For Li4HN (I4_1/a), the question is which thickness of a film with (110) faces yields a minimum direct gap of 1.99 eV within 0.03 eV. Calculations with LAK, carried out in VASP, provide the answer. The crystal structures entering these calculations had been relaxed with r2SCAN in a prior step. It should be kept in mind that the calculations were restricted to 3.4, 5.1, 6.8 and 8.5 Å.

A first calculation at 8.5 Å gives a value of 2.07 eV. A value that is too high at the very end of the range leaves only one direction open. The search accordingly moves to 5.1 Å, where the result is 1.83 eV.

The target lies between the results at 5.1 Å and 8.5 Å, so the next run is at 6.8 Å, between the two. It gives 1.99 eV. This meets the target of 1.99 eV within the tolerance, which concludes the search after three runs.